Tuning of Ga3AlN4 (P3m1) toward a target mean nearest-neighbour distance by means of the strain along [0001] under uniaxial stress

The aim is to identify the strain along [0001] under uniaxial stress for which the mean nearest-neighbour distance of Ga3AlN4 (P3m1) equals 1.9178 Å to within 0.0006 Å. This is addressed by calculations with SIESTA at the PBEsol+D3 level. Only the settings -1.6, -0.8, 0, +0.8 and +1.6 % could be sampled in the runs.

The search is started at +0.8 %, which yields 1.9264 Å. Because stretching a crystal usually moves its atoms apart, and the current value is too high, the search was moved to -0.8 %. There, 1.9203 Å was obtained.

A straight line through the last two results reaches the target at about -1.46 %. The nearest available setting, -1.6 %, gives 1.9176 Å. The target value, 1.9178 Å, is thus reached within the tolerance, and the search was stopped.